**The search for a given density among crystals of space group P4/mmm**

Which of 14 crystals of space group P4/mmm has a density of 20.01 g/cm³, within a tolerance of 0.30 g/cm³? To answer this, the density of individual candidates is calculated in turn with LAK in VASP 6.6.1.

The table below gives the mean atomic mass of the candidates, known before the search begins.

```json
[
  {"candidate": "Re3W", "mean atomic mass (u)": 185.62},
  {"candidate": "CoPtSi4", "mean atomic mass (u)": 61.06},
  {"candidate": "FeSi2", "mean atomic mass (u)": 37.34},
  {"candidate": "YScN2", "mean atomic mass (u)": 40.47},
  {"candidate": "TiTa2Mo3", "mean atomic mass (u)": 116.27},
  {"candidate": "InAlN2", "mean atomic mass (u)": 42.45},
  {"candidate": "Ba2ScTaO6", "mean atomic mass (u)": 59.66},
  {"candidate": "TiSnPb2O6", "mean atomic mass (u)": 67.70},
  {"candidate": "Rb2PdCl4", "mean atomic mass (u)": 59.88},
  {"candidate": "TiAl", "mean atomic mass (u)": 37.42},
  {"candidate": "Ta2NbMo3", "mean atomic mass (u)": 123.78},
  {"candidate": "Sr2NbAlO6", "mean atomic mass (u)": 39.11},
  {"candidate": "CsCdBr2Cl", "mean atomic mass (u)": 88.12},
  {"candidate": "BaTi2PbO6", "mean atomic mass (u)": 53.63}
]
```

The choice of candidates draws on earlier results for crystals of space group P4/mmm, which indicate that a higher mean atomic mass mostly goes together with a higher density. The calculation for Rb2PdCl4, taken first, gives 3.09 g/cm³. The result is below the target, which points to a crystal with a higher mean atomic mass. For Re3W, with a mean atomic mass of 185.62 u, the value obtained is 20.07 g/cm³. The deviation from the target lies within the tolerance. This crystal is accordingly the one sought, found after two runs.